# Looking through crystals that contain selenium for a set value of basal-plane thermal expansion coefficient at 300 K

The question is which of 15 crystals that contain selenium has a basal-plane thermal expansion coefficient at 300 K of 34 ×10⁻⁶/K, to within 1 ×10⁻⁶/K. The basal-plane thermal expansion coefficient at 300 K is calculated for one candidate at a time with PET-OMAD-S in UPET 0.3.1.

Values of bulk modulus already calculated for the candidates:

```json
[
  {"candidate": "KInSe2", "structure": "I4/mcm", "bulk modulus (GPa)": 21.7},
  {"candidate": "CsInSe2", "structure": "I4/mcm", "bulk modulus (GPa)": 19.4},
  {"candidate": "MgZnSe2", "structure": "P3m1", "bulk modulus (GPa)": 53.2},
  {"candidate": "LiYSe2", "structure": "R-3m", "bulk modulus (GPa)": 42.7},
  {"candidate": "LuTlSe2", "structure": "R-3m", "bulk modulus (GPa)": 40.6},
  {"candidate": "Cd2SeS", "structure": "P3m1", "bulk modulus (GPa)": 54.9},
  {"candidate": "Cd3SnSe4", "structure": "P4/mmm", "bulk modulus (GPa)": 63.7},
  {"candidate": "MgPb2SeS2", "structure": "P-3m1", "bulk modulus (GPa)": 57.6},
  {"candidate": "Zn2SeS", "structure": "P3m1", "bulk modulus (GPa)": 69.8},
  {"candidate": "SrCu2Se2", "structure": "I4/mmm", "bulk modulus (GPa)": 62.4},
  {"candidate": "CdHgSeS", "structure": "P3m1", "bulk modulus (GPa)": 53.5},
  {"candidate": "RbLuSe2", "structure": "R-3m", "bulk modulus (GPa)": 37.4},
  {"candidate": "KLiSe", "structure": "P4/nmm", "bulk modulus (GPa)": 24.6},
  {"candidate": "CdPb2Se3", "structure": "P-3m1", "bulk modulus (GPa)": 54.5},
  {"candidate": "SnPb2Se3", "structure": "P-3m1", "bulk modulus (GPa)": 47.2}
]
```

Previous results suggest that, for crystals that contain selenium, the basal-plane thermal expansion coefficient at 300 K is mostly smaller where the bulk modulus is higher. Candidates are picked with this in mind.

We begin with Cd3SnSe4. Its basal-plane thermal expansion coefficient at 300 K is calculated as 18 ×10⁻⁶/K. Below target, hence a candidate with a lower bulk modulus: LiYSe2, with 42.7 GPa, giving 27 ×10⁻⁶/K. The last two results, joined by a straight line, point to a bulk modulus of about 26.4 GPa. Running KLiSe (24.6 GPa), the nearest remaining, gives 25 ×10⁻⁶/K. The rule of thumb fails for KLiSe, whose result is further off than before. So more than bulk modulus is at work here. Carrying on. Since that is too low, CsInSe2 is run next for its lower bulk modulus (19.4 GPa). It gives 33 ×10⁻⁶/K. That matches the target of 34 ×10⁻⁶/K. Search closed after four runs.